Which of 11 crystals of space group P-4m2 has a longitudinal speed of sound of 5.538 km/s, within 0.100 km/s? We calculate the longitudinal speed of sound one candidate at a time with PBEsol in GPAW. The volume per atom of each candidate is known from earlier calculations and is listed in the following table.

| candidate | volume per atom (Å³) |
|---|---|
| Mg2SeS | 24.3 |
| Ge3Pb | 27.0 |
| AgGaS2 | 21.2 |
| CsKCdSe2 | 34.2 |
| AlTlSb2 | 32.5 |
| CdSnAs2 | 27.8 |
| In3AuP2Te2 | 28.8 |
| Si3Sn | 23.2 |
| CdZnS2 | 21.8 |
| InAlSb2 | 31.5 |
| B2SbAs | 15.6 |

Since earlier results for crystals of space group P-4m2 show a larger volume per atom mostly accompanying a lower longitudinal speed of sound, the search among them relied on this tendency.

For the first candidate, CdSnAs2, the calculation gives 3.864 km/s. The value falls short of the target, so the next candidate has a smaller volume per atom. This is AgGaS2, with 21.2 Å³, and it gives 4.671 km/s. To raise the result, we choose a crystal with a smaller volume per atom, B2SbAs at 15.6 Å³, which gives 6.673 km/s. After three runs, no untried candidate remains with a volume per atom between 15.6 Å³ and 21.2 Å³, which is the interval where the results and the guiding rule place the wanted crystal. Of the crystals computed, AgGaS2 came closest, with 4.671 km/s.